Using SevenNet 0.13.0 with SevenNet-l3i5, we search for the biaxial strain in the (010) plane at which the mean nearest-neighbour distance of FeNiPdPt (Pmmm) equals 2.57 Å, allowing 0.01 Å. Runs can be performed at -4.5, -3, -1.5 and 0 %, but not at any intermediate setting.

At 0 %, the first result is 2.66 Å. The value we have is too high, and stretching a crystal usually moves its atoms apart. This places the next run at -3 %, which returns 2.61 Å. A straight line through the last two runs reaches the target at about -5.4 %. The nearest available setting, -4.5 %, gives 2.57 Å. This is within the tolerance, so the search ends here after three runs.